Here the search runs over 12 sheets that contain sulfur. The aim is an effective electron mass of 0.378 mₑ, within 0.020 mₑ, and each candidate is calculated separately with r2SCAN+rVV10 in VASP 6.6.1. Before these calculations were made, the structures were relaxed with r2SCAN+D3(BJ), a different method. For each candidate, the band gap is already known from previous calculations, and the table below gathers them.

```
candidate            form  band gap (eV)
Ga4SeS3          2 layers           2.35
Hf2Sn2Se5S3      2 layers           1.10
PtSn2S6      single layer           1.73
Mo4Se7S          2 layers           1.18
Ga2SeS       single layer           2.66
Mo2SeS3          2 layers           1.17
InS          single layer           2.30
WS2              4 layers           1.26
In4Se3S      single layer           2.07
WMo3S8           2 layers           1.29
WMoS4        single layer           1.85
Hf2Se3S          3 layers           0.86
```

For sheets that contain sulfur, previous results indicate that the band gap and the effective electron mass tend to move in opposite directions, those with a larger band gap mostly having a smaller effective electron mass. We use this to pick candidates.

Starting with Mo4Se7S, we find an effective electron mass of 0.549 mₑ.

The result lies above the target. We therefore turn to a crystal with a larger band gap, namely WMoS4 (1.85 eV), and obtain 0.383 mₑ.

With this, the crystal that matches the target of 0.378 mₑ has been found.